The search seeks, among 10 crystals of four elements, one with a density of 10.188 g/cm³ to within 0.200 g/cm³, calculating each candidate in turn with PET-OMat-S in UPET. The mean atomic mass of each candidate is already known:

| candidate | structure | mean atomic mass (u) |
|---|---|---|
| Ta3Nb3C4N2 | C2 | 74.8 |
| TiNbSi3Ge | C2 | 49.6 |
| Ni2PdPtSi4 | Pm | 66.4 |
| Pd2Ir2SiGe | P3m1 | 116.3 |
| ZrInAuPd | P4mm | 127.4 |
| MgGePb2N4 | C2 | 70.9 |
| MgCd5Te3Se3 | P3m1 | 100.5 |
| Al2In2BP5 | Cm | 44.9 |
| YMn2GeC | Cmcm | 56.7 |
| GdErV2O8 | I-4m2 | 46.2 |

In earlier results for crystals of four elements, those with a higher mean atomic mass mostly showed a higher density. Candidates are chosen with this in mind.

1. Pd2Ir2SiGe is taken first and gives 12.595 g/cm³.
2. The value is too high. Ta3Nb3C4N2 is calculated next, because its mean atomic mass of 74.8 u is lower. The result is 10.292 g/cm³.

This meets the target of 10.188 g/cm³ within the tolerance, so the crystal is the one looked for.